# Adjusting pressure to reach a target lattice parameter b in CdSnSbI (Pmmn)

For CdSnSbI (Pmmn), the pressure is varied until the lattice parameter b comes to 4.258 Å within 0.003 Å, with each run calculated by PBE+D3(BJ) in the unnamed plane-wave code. For now, the runs are limited to the settings 0, 0.5, 1, 1.5 and 2 GPa.

A first run at 0 GPa comes out at 4.283 Å.

Our value at this stage is too high, and pressure usually shortens the lattice parameters. The next setting is therefore 1 GPa, with a result of 4.256 Å.

That is close enough to 4.258 Å, and the search stops after two runs.

By interpolation, the value would be exactly 4.258 Å at about 0.926 GPa.